Calculations with PBEsol in VASP are used to find at which biaxial strain in the (100) plane the in-plane stress of Ti3NbO8 (C2/m) equals 3.570 GPa, within 0.700 GPa. Calculations are available only at -2.4, -1.2, +1.2 and +2.4 %.

The first run, at -2.4 %, gives -6.976 GPa.
The value found up to this point is too low. More stretching needs more tensile stress, so the search moves to -1.2 %, where the result is -3.502 GPa.
Drawing a straight line through the last two results puts the target near +1.2 %. The run is made at +1.2 %, the nearest available setting, and gives 3.610 GPa.
That is close enough to the target of 3.570 GPa, and the search stops here.